The task: find, among 11 crystals of space group R3, a crystal whose band gap equals 2.6 eV to within 0.1 eV. HSE06@PBE calculations in GPAW handle one candidate at a time. Before these calculations, PBEsol relaxes the crystal structures. The mean atomic mass is known beforehand for every candidate, as the table shows.

| candidate | mean atomic mass (u) |
|---|---|
| CsCdN3O6 | 34.8 |
| Zn2GeSnO6 | 41.8 |
| Lu2InSbO6 | 68.3 |
| MgZn5Te6 | 93.1 |
| CaAlSnBO6 | 29.3 |
| In2CdGeO6 | 51.1 |
| Li7SbO6 | 19.0 |
| Si3Sn | 50.7 |
| YAl2InO6 | 35.4 |
| K2NbBiO6 | 47.6 |
| Zr3Ge3N8 | 43.1 |

To choose candidates, we use a trend from earlier results: among crystals of space group R3, a higher mean atomic mass mostly comes with a smaller band gap. The first candidate is Si3Sn, and its band gap comes out as 0.9 eV. Too low, so we turn to a lower mean atomic mass and pick CaAlSnBO6 (29.3 u). The result is 4.8 eV. Fitting a straight line to the last two results places the target at a mean atomic mass of about 41.4 u. Zn2GeSnO6, at 41.8 u, is the closest of those left, and its result is 3.2 eV. A straight line through the last two results places the target at a mean atomic mass of about 46.5 u. Among the remaining candidates, K2NbBiO6 comes nearest, with 47.6 u, and gives 2.6 eV. The result satisfies the target 2.6 eV, so the search ends here. It takes four runs.